Search for the strain along [010] under uniaxial stress that gives GaSBr (Pmmn) the wanted minimum direct gap

For GaSBr (Pmmn), the strain along [010] under uniaxial stress was sought at which the calculated minimum direct gap equals 1.42 eV within 0.01 eV. All runs used PBE+D3(BJ) in VASP. Runs are restricted to -3.6, -2.4, -1.2 and 0 %.

A value of 1.36 eV is obtained in the first run, at -2.4 %.

One value that is too low does not indicate how the setting should change, so -1.2 % is tried next and gives 1.42 eV.

The result meets the target of 1.42 eV within the tolerance, which ends the search.